Problem: determine the strain along [0001] under uniaxial stress that gives Ga2In2AsN3 (P3m1) a volume per atom of 16.00 Å³ ± 0.01 Å³. Method: PET-OMAD-S, as run in UPET. Calculations are available only at the following settings: -1.6, -0.8, 0, +0.8 and +1.6 %.

The first run, at -0.8 %, gives 15.95 Å³. Result so far: too low. Physical basis for the next step: stretching a crystal usually gives it more volume. Next setting: 0 %, giving 16.00 Å³. This is within the tolerance, so the search ends.